## Tuning the density of AuPdSn2 (P-31m) by pressure

This study addressed the pressure required for a density of 10.8 g/cm³ in AuPdSn2 (P-31m), within 0.1 g/cm³. The density was calculated with PET-OMat-S using UPET 0.3.1. Only the settings 0, 2, 4 and 6 GPa were available for the calculations.

At 0 GPa, the initial run resulted in 10.1 g/cm³. It is known that pressure raises the density. As the current value was too low, 4 GPa was tried next and yielded 10.6 g/cm³. Drawing a straight line through the last two points gave an estimate of about 5.6 GPa. The nearest available setting was 6 GPa, which gave 10.8 g/cm³. This value fell within the tolerance, so the search was concluded after three runs.